## Biaxial strain in the (001) plane required for a target band gap in CdSe (zinc blende)

Question: at which biaxial strain in the (001) plane does the band gap of CdSe (zinc blende) reach 1.226 eV, within 0.007 eV? The answer is obtained from HSE06@PBE calculations in GPAW. Lattice parameters and atomic positions come from an earlier relaxation with PBEsol. Calculations are available only at 0, +0.8, +1.6 and +2.4 %.

At +1.6 %, the calculation yields 1.271 eV. The value exceeds the target. One run does not show which way to go, so the next is at +0.8 %, giving 1.321 eV. A straight line through the last two runs reaches the target at about +2.32 %. The nearest available setting is +2.4 %, which gives 1.224 eV. The deviation from the target 1.226 eV is within the tolerance, so the search stops here.

The table below gives every run in chronological order.

```
strain (%)  band gap (eV)
1.6                 1.271
0.8                 1.321
2.4                 1.224
```